Aim of this series: the pressure giving ZrTa7C8 (P2/m) a lattice parameter a of 5.428 Å within 0.002 Å, found from runs with PET-OMAD-S in UPET 0.3.1. Runs were possible only at 0, 2.5, 5 and 7.5 GPa.

Run 1 was made at 2.5 GPa and gave 5.456 Å. The value so far was too high. Since pressure usually shortens the lattice parameters, the next run used 7.5 GPa, on the side this pointed to, and gave 5.427 Å. The result lay within the tolerance, so the search stopped there. Between the runs, interpolation gave about 7.33 GPa as the setting for exactly 5.428 Å.